Search among films that contain aluminium for a target electron affinity

Which of 9 films that contain aluminium has an electron affinity of 2.17 eV, within 0.10 eV? The electron affinity is calculated with PBEsol+D3(BJ) in SIESTA 5.4.2, one candidate at a time. The crystal structures had been relaxed with PBE before these calculations.

For each candidate, the band gap from earlier calculations is:

\begin{tabular}{lrrr}
\hline
candidate & crystal structure & film & band gap (eV) \\
\hline
LiAlO2(11-20) & R-3m & 7.1 Å & 3.3 \\
AlN(10-10) & wurtzite & 5.4 Å & 2.6 \\
Al3GaAs3P(010) & Cm & 6.0 Å & 0.3 \\
Al2O3(0001) & R-3c & 4.4 Å & 3.5 \\
AlAs(110) & zinc blende & 8.1 Å & 1.1 \\
Al3Ga2Sb4As(11-20) & R3m & 8.7 Å & 0.8 \\
AlInHgO4(11-20) & R3m & 6.7 Å & 1.0 \\
AlInCdO4(11-20) & R3m & 5.0 Å & 0.8 \\
AlInAs2(11-20) & R3m & 6.3 Å & 0.5 \\
\hline
\end{tabular}

Within films that contain aluminium, earlier results show band gap and electron affinity mostly moving in opposite directions, a larger band gap with a smaller electron affinity. This guides the search.

First candidate: LiAlO2(11-20). Its electron affinity comes out as 2.45 eV.

Too high. Next is a crystal with a larger band gap: Al2O3(0001), at 3.5 eV. It gives 2.23 eV.

The result is within the tolerance. This crystal is the one sought, found after two runs.